## Finding a crystal with the wanted minimum optical phonon frequency among crystals of space group Imm2

This search covers 10 crystals of space group Imm2. The goal is a minimum optical phonon frequency of 252.42 cm⁻¹ within 1.00 cm⁻¹, and we calculate candidates one at a time using r2SCAN in VASP. For every candidate, the mean atomic mass is known in advance. Here they are:

```
candidate   mean atomic mass (u)
GaIn2As3                      87
P3N5                          20
Al3SbAs2                      59
AlIn2SbAs2                    88
Si2Sn                         58
Si2Ge3Sn                      65
Ga5SbAs2P2                    68
Al2InSb3                      89
AlIn2P3                       58
Al2InAsP2                     51
```

For crystals of space group Imm2, earlier calculations suggest that the mean atomic mass and the minimum optical phonon frequency tend to move in opposite directions: a higher mean atomic mass mostly means a lower minimum optical phonon frequency. That guides which candidate to try.

The search begins with Al2InSb3. Its minimum optical phonon frequency is 52.42 cm⁻¹. That is too low, so a crystal with a lower mean atomic mass is next: P3N5, whose mean atomic mass is 20 u. It gives 252.84 cm⁻¹. That matches the target of 252.42 cm⁻¹, and the search ends after two runs.